Tuning the mean nearest-neighbour distance of AlB3N4 (Imm2) by pressure

We want to find the pressure at which the mean nearest-neighbour distance of AlB3N4 (Imm2) reaches 1.4936 Å, within 0.0004 Å. To answer this, we run calculations with PET-OMat-S+D3(BJ) in UPET. We can only run the calculations at 0, 2, 4 and 6 GPa.

At 0 GPa, our first run yields 1.4997 Å.

So far the result is too high. We know that pressure usually brings the atoms closer together. This points to 2 GPa, which yields 1.4964 Å.

We fit a straight line to the last two runs and find the target at roughly 3.7 GPa. Running at 4 GPa, the nearest available setting, gives 1.4937 Å.

The result falls within the tolerance, so no further run is needed.

Here are all the runs described above, listed from first to last:

| pressure (GPa) | mean nearest-neighbour distance (Å) |
|---|---|
| 0 | 1.4997 |
| 2 | 1.4964 |
| 4 | 1.4937 |